For Ta2O5 (Cmmm), we want a gap between filled and empty levels of 0.0 eV (within 0.1 eV) and ask which share of O replaced by N gives it. Calculations with AM05 in VASP 6.6.1 were used to find out. We did not relax the structures in this step. They had already been relaxed with LDA. The runs were limited to 0, 5, 10 and 20 %, so no other settings were available to us.

We started at 10 % and got 0.7 eV. Since this is too high and we do not yet know which way the value changes, we also ran 0 %, which gives 2.2 eV. The direction was wrong. On the other side, at 20 %, the result is 0.0 eV. This meets the target of 0.0 eV within the tolerance, which ends the search.

For reference, the following table collects every run described above in the order they were done.

\begin{tabular}{lr}
\hline
share replaced (\%) & gap between filled and empty levels (eV) \\
\hline
10 & 0.7 \\
0 & 2.2 \\
20 & 0.0 \\
\hline
\end{tabular}